What biaxial strain in the (0001) plane puts the mean nearest-neighbour distance of Sc2AlGaO6 (R3) at 1.9490 Å? Within 0.0020 Å is good enough. We try settings one by one with PBEsol in VASP 6.6.1. The choices are -1.2, 0, +1.2 and +2.4 %. Those are the only settings we can run.

Start with 0 %. It comes out at 1.9377 Å.

The last value was too low. We know stretching a crystal usually moves its atoms apart. That tells us the side to search. +1.2 % is next, and it gives 1.9501 Å. That is close enough to 1.9490 Å. The search is done after two runs.